The search looks for the strain along [1-100] under uniaxial stress that brings the volume per atom of WN (WC type) to 10.20 Å³ within 0.01 Å³, using PET-MAD-S 1.6 calculations in UPET. Only the settings 0, +1.2, +2.4 and +3.6 % are available for runs.

Run 1 at 0 %: 10.13 Å³. With the value too low, the search moves toward +2.4 % because stretching a crystal usually gives it more volume. That run gives 10.25 Å³. Drawing a straight line through the last two runs puts the target at about +1.4 %. The run at +1.2 %, nearest to it, gives 10.19 Å³. This is within the tolerance, so the search ends.